Strain along [0001] under uniaxial stress as a control on the minimum direct gap of GaInO3 (P6_3/mmc)

This section traces a search for the strain along [0001] under uniaxial stress at which the minimum direct gap of GaInO3 (P6_3/mmc) equals 1.687 eV, within 0.006 eV, based on PBEsol calculations performed in VASP 6.6.1. Calculations are available only at the following settings: -1.6, -0.8, 0, +0.8 and +1.6 %.

We begin at 0 %, where the calculation yields 1.743 eV. The value is too high, but with only one point the direction is unclear. A run at +1.6 % gives 1.686 eV. This meets the target: at +1.6 %, the value is 1.686 eV, close enough to 1.687 eV. The search took two runs. Interpolated between the runs, the setting for exactly 1.687 eV is about +1.572 %.